Setting the maximum zone-centre phonon frequency without LO shift of MgO (rock salt) through the biaxial strain in the (111) plane

We want to know at which biaxial strain in the (111) plane the maximum zone-centre phonon frequency without LO shift of MgO (rock salt) comes to 395.01 cm⁻¹, give or take 4.00 cm⁻¹. The calculations were done with PBE in VASP. I should say that runs are possible at -2.4, -1.2, 0, +1.2 and +2.4 % and at nothing in between.

Starting at 0 %, the result was 372.79 cm⁻¹. This is below the target, but a single run doesn't show which way to move. A second run at +1.2 % gave 354.27 cm⁻¹. A linear estimate from the last two runs gives about -1.4 %. The next run was therefore at -1.2 %, the nearest available setting, with a result of 392.21 cm⁻¹. That meets the target within the tolerance, so there was no need to go further. In all, the search used three runs.

The table below lists every run from the steps above, in the order they were done.

```
strain (%)	max. phonon at Γ, no LO shift (cm⁻¹)
0	372.79
1.2	354.27
-1.2	392.21
```